Which of 10 crystals of space group I4/mmm that contain arsenic has a density of 10.722 g/cm³, within 0.300 g/cm³? The density is calculated for one candidate at a time, with AM05 in SIESTA.

Each candidate's mean atomic mass is known in advance:

```
candidate,mean atomic mass (u)
SrCo2As2,71.1
Bi4As,182.2
Pb4As,180.7
AsP4,39.8
CaFe2As2,60.3
MoAs2,81.9
Rb5Ca2As3,73.2
LaFe2As2,80.1
BaZn2As2,83.6
CsRb4Ca2As3,78.0
```

Earlier results for crystals of space group I4/mmm that contain arsenic show a trend. Those with a higher mean atomic mass mostly have a higher density. This guides the choice of the next candidate.

1. Rb5Ca2As3 is calculated first. It gives 3.356 g/cm³.
2. That is too low. Next comes a crystal with a higher mean atomic mass: Bi4As, at 182.2 u. It gives 10.638 g/cm³.

This crystal fits. The search is complete after two runs.